VWAs2Cl2 (P-6m2): matching a target density by adjusting the pressure

For VWAs2Cl2 (P-6m2), we look for the pressure at which the density comes to 7.700 g/cm³ within 0.030 g/cm³. All runs use PBE+D3(BJ) and are done in GPAW. Runs can be done at 0, 2, 4 and 6 GPa, but not at any setting in between or beyond.

Our starting point is 0 GPa, which gives 7.272 g/cm³.

The value we have is too low, and we know that pressure raises the density. That points us to 4 GPa. This run gives 7.685 g/cm³. That meets the target: at 4 GPa the result is 7.685 g/cm³, after two runs in total.